Our aim was to locate the biaxial strain in the (10-10) plane at which CdZnS2 (P3m1) has a density of 4.42 g/cm³, allowing a deviation of 0.01 g/cm³, and we did this through a series of Stillinger-Weber calculations in LAMMPS. The set of settings we were able to run comprises 0, +1, +2 and +3 % and nothing else.

The search opened with a run at +1 %, which gave 4.48 g/cm³. The value obtained so far was too high, and since stretching a crystal usually lowers its density, the search moved to +2 %, which gave 4.42 g/cm³. The result matches the target of 4.42 g/cm³ within the tolerance, and with two runs made the search was finished.